This study addressed the biaxial strain in the (001) plane required for a volume per atom of 24.838 Å³ in Si3Sn (Fmm2), within 0.020 Å³. The volume per atom was calculated with r2SCAN using VASP 6.6.1. Only the settings -0.5, 0, +0.5 and +1 % were available for the calculations.

The first run, at 0 %, gave 24.679 Å³.

Because stretching a crystal usually gives it more volume and the last result was too low, the search proceeded to +0.5 %. This run gave 24.833 Å³.

The result was accordingly accepted as matching the target of 24.838 Å³, and the search was stopped.